A minimum direct gap of 1.227 eV, within 0.040 eV, is looked for among 15 films that contain mercury. Candidates are calculated singly with PBE in VASP. Values of mean nearest-neighbour distance, known for each candidate from previous calculations, are summarised in the following table.

| candidate | crystal structure | film | mean nearest-neighbour distance (Å) |
|---|---|---|---|
| Zn2Cd2HgS5(11-20) | R3m | 6.1 Å | 2.41 |
| Cd3HgSe2S2(010) | Cm | 8.6 Å | 2.56 |
| HgTe(10-10) | P3_221 | 10.9 Å | 2.75 |
| HgSe(110) | zinc blende | 4.4 Å | 2.62 |
| CdHgTeSe(11-20) | R3m | 4.6 Å | 2.67 |
| Hg5Te3Se2(100) | Imm2 | 9.2 Å | 2.70 |
| Hg2TeSe(11-20) | R3m | 6.9 Å | 2.71 |
| HgZnTe2(11-20) | R3m | 6.8 Å | 2.69 |
| Mg2Zn2HgTe5(11-20) | R3m | 9.0 Å | 2.70 |
| Hg3TeSe2(110) | – | 7 Å, Se at the surface | 2.73 |
| HgWTeO6(100) | P-42_1m | 5.3 Å | 1.85 |
| Cu2HgI4(101) | I-42m | 5.6 Å | 2.57 |
| Cd2HgTe3(100) | I-4m2 | 9.4 Å | 2.82 |
| ZnCdHg2S4(010) | Cm | 4.1 Å | 2.39 |
| Zn2BeHg2Te5(11-20) | R3m | 6.6 Å | 2.63 |

Earlier results for films that contain mercury show that those with a larger mean nearest-neighbour distance mostly have a smaller minimum direct gap. This was used to guide the choice of candidates.

1. A first calculation for Hg5Te3Se2(100) yields 0.643 eV.
2. The value lies below the target, and a candidate with a smaller mean nearest-neighbour distance is taken: Zn2Cd2HgS5(11-20) (2.41 Å), which gives 1.637 eV.
3. The linear estimate from the last two results is a mean nearest-neighbour distance of about 2.53 Å. The remaining candidate nearest to that is Cd3HgSe2S2(010), at 2.56 Å, and it gave 1.348 eV.
4. Following a straight line through the last two results, a mean nearest-neighbour distance of about 2.62 Å should fit. HgSe(110), with 2.62 Å, is the nearest remaining and gives 1.117 eV.
5. Fitting a straight line to the last two results gives a mean nearest-neighbour distance of about 2.59 Å. So Cu2HgI4(101) is next, at 2.57 Å. Its result is 1.245 eV.

This crystal is therefore the one that was sought, and the search ends after five runs.